Task: among 13 films that contain aluminium, find one with an ionisation energy of 5.873 eV, within 0.050 eV. The ionisation energy is calculated one candidate at a time with PBE in GPAW 26.7.0. These calculations used structures already relaxed with PBEsol. Known from earlier calculations, the band gap values of the candidates are as follows.

| candidate | crystal structure | film | band gap (eV) |
|---|---|---|---|
| AlGaSbAs(11-20) | P3m1 | 6.3 Å | 0.50 |
| Al2GaSb3(11-20) | – | 9 Å, Sb at the surface | 0.67 |
| Al2Ga2P3Cl3(100) | – | 10 Å, P at the surface | 1.34 |
| AlCuSe2(110) | I-42d | 3.9 Å | 2.55 |
| Ba9Al2GaN9(0001) | – | 8 Å, Al at the surface | 0.63 |
| AlIn2As3(11-20) | P3m1 | 4.2 Å | 1.71 |
| AlGaO3(100) | C2/m | 5.9 Å | 3.23 |
| AlInSbN(11-20) | P3m1 | 3.9 Å | 1.62 |
| AlN(11-20) | wurtzite | 9.3 Å | 3.04 |
| ScAlIn2N4(010) | – | 9 Å, Al at the surface | 0.81 |
| AlInCO(11-20) | P3m1 | 3.4 Å | 0.51 |
| Al2GaAs2P(11-20) | P3m1 | 7.9 Å | 1.13 |
| AlGaSbP(11-20) | R3m | 4.1 Å | 1.68 |

Among films that contain aluminium, those with a larger band gap mostly have a higher ionisation energy, according to earlier results. The choice follows that.

The first candidate is AlInCO(11-20). Its ionisation energy comes out as 4.960 eV. The last result is below the target, so the search moves to a larger band gap. Al2Ga2P3Cl3(100), with 1.34 eV, gives 5.507 eV. The last two points suggest, on a straight line, a band gap of about 1.90 eV. With 1.71 eV, AlIn2As3(11-20) is the closest remaining choice, giving 5.141 eV. The rule of thumb fails for AlIn2As3(11-20), whose result drifted from the target. More than band gap is at work. To bring the value up, the next candidate has a larger band gap: AlCuSe2(110) (2.55 eV). It returns 5.548 eV. Linear estimate from the last two results: a band gap near 3.22 eV. Of the remaining candidates, AlGaO3(100), at 3.23 eV, comes nearest. Result: 7.151 eV. Above target, so AlN(11-20) is chosen for its smaller band gap of 3.04 eV. It yields 5.843 eV. This is the crystal that was looked for.